The task is to find the pressure at which the minimum direct gap of MgO (rock salt) reaches 5.46 eV, within 0.03 eV. We answer this with PBE+D3(BJ) calculations in VASP 6.6.1. The workflow can run calculations only at 0, 3, 6 and 12 GPa.

A first run at 0 GPa yields 4.80 eV. With the first result too low and the first setting already at the edge of the range, there is only one direction left to search. Running 3 GPa next gives 4.98 eV.

Fitting a straight line to the last two runs places the target at about 11.0 GPa. We take 12 GPa, the nearest available setting, which yields 5.46 eV. This meets the target within the tolerance, and the search is complete after three runs.

The following table gives each run from the steps above, in the order in which they were made.

```
pressure (GPa),minimum direct gap (eV)
0,4.80
3,4.98
12,5.46
```